Here 12 crystals of space group P1 are screened for a band gap of 9.1 eV, within 0.1 eV. The band gap of each candidate is computed separately with mBJ in VASP. Before these calculations, all structures were relaxed with r2SCAN. The table below gives the known mean atomic mass for every candidate.

| candidate | mean atomic mass (u) |
|---|---|
| ZnAg2GeTe2Se2 | 96 |
| Zn3CdSi2Ge2O12 | 35 |
| MgZnCd2Se4 | 79 |
| ZnAu2GeTe2Se2 | 118 |
| Si3CO8 | 19 |
| Mg3CdSi2Ge2N8 | 31 |
| Mg3ZnCd2O6 | 38 |
| ZnCu2GeTe2Se2 | 85 |
| SiGeSe2S2 | 54 |
| GaAlAs2 | 62 |
| NaLiY2S4 | 42 |
| MgZn3Cd2O6 | 45 |

Earlier results for crystals of space group P1 point to a relation between mean atomic mass and band gap. A higher mean atomic mass mostly comes with a smaller band gap. The search is guided by this relation.

Beginning with SiGeSe2S2, the calculated band gap is 2.6 eV. Since the result is too low, Mg3CdSi2Ge2N8 is chosen next for its lower mean atomic mass of 31 u. It yields 3.6 eV. A result that is too low calls for a lower mean atomic mass. The candidate Si3CO8 has 19 u. It yields 9.2 eV. The target was 9.1 eV, and this result lies within the tolerance. This crystal is therefore the one that was sought.